Using PBEsol in VASP 6.6.1, we calculate the effective electron mass of one candidate at a time, looking among 11 crystals of space group Imm2 that contain sulfur for one that gives 0.17 mₑ within 0.01 mₑ. Here is the band gap for each candidate, as found in earlier calculations.

| candidate | band gap (eV) |
|---|---|
| In2Se2S | 0.7 |
| ZnCd3SeS3 | 1.0 |
| Zn2BeSe2S | 2.0 |
| Zn7Se6S | 1.3 |
| Al2Se2S | 2.1 |
| Ga2Se2S | 1.3 |
| Zn5Te2Se2S | 1.0 |
| Mg2HgSeS2 | 1.3 |
| ZnCdHgS3 | 0.6 |
| MgHg2S3 | 0.5 |
| Cd3TeSeS | 0.4 |

Earlier results for crystals of space group Imm2 that contain sulfur show that those with a larger band gap mostly have a larger effective electron mass. We can use this to guide our choice. First up is Al2Se2S, for which we obtain 0.37 mₑ. Too high. The next candidate should have a smaller band gap, so we take In2Se2S, at 0.7 eV, and get 0.11 mₑ. Too low. The next candidate should have a larger band gap, so we take ZnCd3SeS3, at 1.0 eV, and get 0.11 mₑ. Since the value falls short, we look for a larger band gap. Zn7Se6S has 1.3 eV, and its result is 0.10 mₑ. The rule of thumb did not hold for Zn7Se6S, whose result moved away from the target. Other things besides the band gap play a role, so the search goes on. To bring the value up toward the target, we try Zn2BeSe2S, with a larger band gap of 2.0 eV. The result is 0.17 mₑ. This is within the tolerance of the target, so this crystal is the one we were looking for.